A survey of crystals that contain magnesium in search of a wanted effective electron mass

Which of 10 crystals that contain magnesium has an effective electron mass of 0.37 mₑ, within 0.01 mₑ? We answer this by calculating candidates one by one with PBE+D3(BJ) in CP2K. The crystal structures had been relaxed beforehand with PBEsol. The table below lists the minimum direct gap of each candidate, taken from earlier calculations.

\begin{tabular}{lrr}
\hline
candidate & structure & minimum direct gap (eV) \\
\hline
Mg2P2O7 & C2/m & 5.7 \\
Mg2AsI & R3m & 0.7 \\
Mg2Zn2Te3S & Pm & 0.6 \\
Mg2Cd2HgSe5 & R3m & 0.5 \\
MgPb2SeS2 & Imm2 & 1.1 \\
Mg2Cd2HgS5 & R3m & 0.9 \\
MgZnCdTe3 & P3m1 & 1.1 \\
Mg2Al3GaO8 & Cm & 3.4 \\
MgSe2O5 & C2/c & 3.5 \\
MgZn2CdO4 & Cm & 0.9 \\
\hline
\end{tabular}

Earlier results for crystals that contain magnesium show that those with a larger minimum direct gap mostly have a larger effective electron mass. This guides the choice of the next candidate.

The search opens with MgZnCdTe3, whose effective electron mass is 0.11 mₑ.

The value lies below the target, so the next candidate should have a larger minimum direct gap. We choose Mg2Al3GaO8 (3.4 eV) and obtain 0.33 mₑ.

A linear estimate from the last two results suggests a minimum direct gap near 3.8 eV. The closest remaining candidate is MgSe2O5, at 3.5 eV, which yields 1.67 mₑ.

A search of this kind can end without a result, and this one did. The rule that steered the search, together with the values already obtained, places the wanted minimum direct gap between 3.4 eV and 3.5 eV. None of the remaining candidates lies in that interval, and the closest result, 0.33 mₑ, belonged to Mg2Al3GaO8.